## Picking one of the point defects in crystals that contain boron by its substitution energy

This page tracks a search through 12 point defects in crystals that contain boron for a substitution energy of −0.37 eV within 0.08 eV, with each candidate calculated separately in the unnamed code at the PBEsol level. Below is the change in volume per atom of every candidate as obtained in earlier calculations.

```json
[
  {"candidate": "LaBC", "crystal structure": "I4mm", "defect": "Lu-doped, cell of 24 atoms", "change in volume (%)": -2.649},
  {"candidate": "InB2N3", "crystal structure": "P3m1", "defect": "Sn-doped, cell of 48 atoms", "change in volume (%)": 0.115},
  {"candidate": "NiB", "crystal structure": "Cmcm", "defect": "Co-doped, cell of 24 atoms", "change in volume (%)": -0.315},
  {"candidate": "InBSbN", "crystal structure": "R3m", "defect": "S-doped, cell of 28 atoms", "change in volume (%)": 3.707},
  {"candidate": "Fe2B", "crystal structure": "I4/mcm", "defect": "Ni-doped, cell of 24 atoms", "change in volume (%)": 0.082},
  {"candidate": "Ni2B", "crystal structure": "I4/mcm", "defect": "C-doped, cell of 24 atoms", "change in volume (%)": -0.159},
  {"candidate": "Th3B2C3", "crystal structure": "P2/m", "defect": "Ga-doped, cell of 32 atoms", "change in volume (%)": 1.736},
  {"candidate": "LuOs3B2", "crystal structure": "P6/mmm", "defect": "Ru-doped, cell of 36 atoms", "change in volume (%)": -0.117},
  {"candidate": "CaB3C3", "crystal structure": "R3m", "defect": "Ce-doped, cell of 28 atoms", "change in volume (%)": -0.568},
  {"candidate": "WB2", "crystal structure": "P6_3/mmc", "defect": "V-doped, cell of 48 atoms", "change in volume (%)": -0.610},
  {"candidate": "ThNi2B2C", "crystal structure": "I4/mmm", "defect": "Co-doped, cell of 30 atoms", "change in volume (%)": -0.178},
  {"candidate": "Co3NiB2", "crystal structure": "Cmmm", "defect": "Ga-doped, cell of 36 atoms", "change in volume (%)": 0.851}
]
```

Earlier results for point defects in crystals that contain boron show that those with a larger change in volume per atom mostly have a higher substitution energy, and this guides which candidate to try next. The search begins with Ga-doped Co3NiB2, at 0.13 eV. The target lies below this value. The next crystal should have a smaller change in volume per atom, and Ni-doped Fe2B, at 0.082 %, is chosen. Its result is 0.22 eV. With Ni-doped Fe2B the value moved the wrong way, so factors other than the change in volume per atom must play a part. The search goes on. Because the result is too high, we choose V-doped WB2 next, whose change in volume per atom of −0.610 % is smaller. Its value is −1.25 eV. The linear estimate from the last two results is a change in volume per atom of about −0.196 %, so we take Co-doped ThNi2B2C, whose change in volume per atom of −0.178 % is nearest among those left. It gives 0.04 eV. A linear estimate based on the last two results points to a change in volume per atom of about −0.315 %. Among the candidates still open, Co-doped NiB (−0.315 %) is nearest, giving −0.39 eV. That matches the target of −0.37 eV closely enough, and this crystal is the one the search was after.